The task in this entry is to find the biaxial strain in the (001) plane at which the density of TiSi2O6 (C2) comes to 2.70 g/cm³, with a tolerance of 0.01 g/cm³. I use PBEsol in CP2K. The available settings are limited to -2.4, -1.6, -0.8 and 0 %. No other settings can be run.

I start at 0 % and obtain 2.61 g/cm³. The value so far is too low. Since stretching a crystal usually lowers its density, I move to -0.8 %, which gives 2.65 g/cm³. A linear estimate from the last two runs puts the target near -1.80 %. I run at -1.6 %, the closest available setting, and get 2.69 g/cm³. This result lies close enough to 2.70 g/cm³, and the search ends after three runs.